### Screening crystals that contain palladium for a chosen density

Which of 14 crystals that contain palladium has a density of 5.6 g/cm³, within 0.2 g/cm³? The density is calculated with PBEsol in Quantum ESPRESSO, one candidate at a time.

Known values of mean atomic mass for the candidates:

```json
[
  {"candidate": "AlCd2Pd", "structure": "Pm", "mean atomic mass (u)": 89.6},
  {"candidate": "Cd7Pd3", "structure": "Im-3m", "mean atomic mass (u)": 110.6},
  {"candidate": "PdRuSiGe", "structure": "Pmn2_1", "mean atomic mass (u)": 77.1},
  {"candidate": "FePd", "structure": "WC type", "mean atomic mass (u)": 81.1},
  {"candidate": "MnFeCo3Pd3", "structure": "R-3m", "mean atomic mass (u)": 75.9},
  {"candidate": "TiPdSi2", "structure": "Pmc2_1", "mean atomic mass (u)": 52.6},
  {"candidate": "Co5Ni4Pd", "structure": "P3m1", "mean atomic mass (u)": 63.6},
  {"candidate": "SrFePdGe2", "structure": "I-4m2", "mean atomic mass (u)": 79.0},
  {"candidate": "CoPdSi4", "structure": "P4/mmm", "mean atomic mass (u)": 46.3},
  {"candidate": "Fe2NiPd", "structure": "P4/mmm", "mean atomic mass (u)": 69.2},
  {"candidate": "Au3Pd5", "structure": "I4/mmm", "mean atomic mass (u)": 140.4},
  {"candidate": "PdPtAs4", "structure": "P2_1/c", "mean atomic mass (u)": 100.2},
  {"candidate": "HgPdPtTe3", "structure": "C2/m", "mean atomic mass (u)": 147.5},
  {"candidate": "FePd3", "structure": "P4/mmm", "mean atomic mass (u)": 93.8}
]
```

Among crystals that contain palladium, a higher mean atomic mass mostly goes with a higher density, according to earlier results. The search uses this.

The search starts with Co5Ni4Pd: 9.7 g/cm³. The value is too high, so CoPdSi4 is tried next for its lower mean atomic mass of 46.3 u. It gives 5.5 g/cm³. This crystal is the one looked for, found after two runs.